## Tuning the lattice parameter a of Ge2SeS (R-3m) by pressure

Runs with r2SCAN in VASP determine at which pressure the lattice parameter a of Ge2SeS (R-3m) comes to 3.8074 Å, within 0.0060 Å. No settings other than 0, 2, 4 and 6 GPa are available for runs.

At 0 GPa the result is 3.8951 Å. The current value is too high. It is known that pressure usually shortens the lattice parameters. The next setting is therefore 2 GPa, giving 3.8584 Å. The last two runs, joined by a straight line, put the target at about 4.8 GPa. The run at 4 GPa, nearest available, gives 3.8262 Å. By a straight line through the last two runs, the target lies near 5.2 GPa. At 6 GPa, the nearest available setting, the result is 3.7972 Å. The search ends without a match. The results for 4 GPa and 6 GPa, which are neighbours, bracket 3.8074 Å, yet both fall outside the tolerance. The closest is 6 GPa at 3.7972 Å, and linear interpolation puts the target near 5.3 GPa.